**Search over biaxial strain in the (0001) plane for a wanted Fermi velocity of Si2GeC (R3m)**

At which biaxial strain in the (0001) plane would the Fermi velocity of Si2GeC (R3m) come to 5.81 ×10⁵ m/s, within 0.10 ×10⁵ m/s? This was determined by PBE calculations in CP2K. Runs were possible only at the following settings: -1.6, -0.8, 0, +0.8 and +1.6 %.

At 0 %, the first run gave 6.32 ×10⁵ m/s. As the value exceeded the target and one run could not show the direction, a second run was made at -1.6 %. It returned 7.58 ×10⁵ m/s. From the last two runs, a linear estimate placed the target near +0.65 %. The nearest available setting, +0.8 %, gave 5.76 ×10⁵ m/s. This value was accepted as within the tolerance, which ended the search.